Among 9 films that contain chlorine, the aim was to find one with an electron affinity of 1.10 eV, within 0.08 eV. Each candidate was calculated separately with HSE06 in VASP. Before these calculations, all structures had been relaxed with PBE. Before the search, the band gap of each candidate was collected from earlier calculations:

\begin{tabular}{lrrr}
\hline
candidate & crystal structure & film & band gap (eV) \\
\hline
Na3ICl2(10-10) & P-3m1 & 11.0 Å & 4.112 \\
Cs2GaAgCl6(11-20) & P-3m1 & 14.8 Å & 3.679 \\
KCl(110) & rock salt & 20.3 Å & 5.564 \\
GaCuPCl(11-20) & R3m & 7.7 Å & 2.873 \\
Cs2TeCl6(111) & Fm-3m & 18.7 Å & 3.643 \\
Sn2SbCl(11-20) & R-3m & 4.5 Å & 0.945 \\
K2BrCl(11-20) & R-3m & 9.2 Å & 5.109 \\
Sr4N2ClF(11-20) & – & 8 Å, Cl at the surface & 1.408 \\
K4NaCl5(100) & C2/m & 12.8 Å & 4.720 \\
\hline
\end{tabular}

Since earlier results for films that contain chlorine mostly paired a larger band gap with a smaller electron affinity, this was used to decide which candidate to try.

The search began with Sn2SbCl(11-20). Its electron affinity came out as 3.74 eV. Because the result was too high, the search turned to a larger band gap. K4NaCl5(100), with a band gap of 4.720 eV, gave 1.07 eV. This identified the crystal that had been sought, so no more candidates were checked.